# Target volume per atom of Li2O (antifluorite) and the share of O replaced by Te that yields it

For Li2O (antifluorite), we vary the share of O replaced by Te until the volume per atom matches 11.205 Å³ within 0.700 Å³. All runs use PBEsol in VASP. The available settings are limited to 0, 25, 75 and 100 %.

Our starting point is 100 %, with a result of 22.324 Å³. Since the first run starts from the edge of the range and gives too high a value, the search can only move one way. The run with 75 % follows and gives 18.129 Å³. A linear estimate from the last two runs places the target near 34 %. We run the closest available setting, 25 %, and obtain 11.441 Å³. The search therefore ends after three runs, since the result falls within the tolerance.